## The formation energy of crystals of space group Pmmn and the search for a prescribed value

The aim is to identify, among 13 crystals of space group Pmmn, one with a formation energy of -2.27 eV/atom within 0.09 eV/atom. The candidates are calculated one after the other with PBEsol in GPAW 26.7.0. From earlier calculations, the mean nearest-neighbour distance is known for each of the candidates. The table below gives these values.

| candidate | mean nearest-neighbour distance (Å) |
|---|---|
| CoSi | 2.330 |
| Nb2O5 | 1.843 |
| Cu3Sn | 2.607 |
| TiNiSi2 | 2.373 |
| ZrTiC2 | 2.202 |
| Fe2TeSe | 2.485 |
| ZrTiSi2 | 2.607 |
| PtIr | 2.673 |
| HfNb3Ge4 | 2.645 |
| TiSiGe2O8 | 1.842 |
| ZrTiGe2 | 2.645 |
| Ag3Sn | 2.918 |
| TaNi3 | 2.501 |

For crystals of space group Pmmn, a larger mean nearest-neighbour distance has mostly been found to go with a higher formation energy in earlier results, and the choice of the next candidate is guided accordingly. The search begins with ZrTiC2, and its formation energy is found to be -0.86 eV/atom. A crystal with a smaller mean nearest-neighbour distance is needed because the last value is too high. The choice falls on TiSiGe2O8 (mean nearest-neighbour distance 1.842 Å), which gives -2.29 eV/atom. The target of -2.27 eV/atom is met within the tolerance, and the search among the crystals ends here.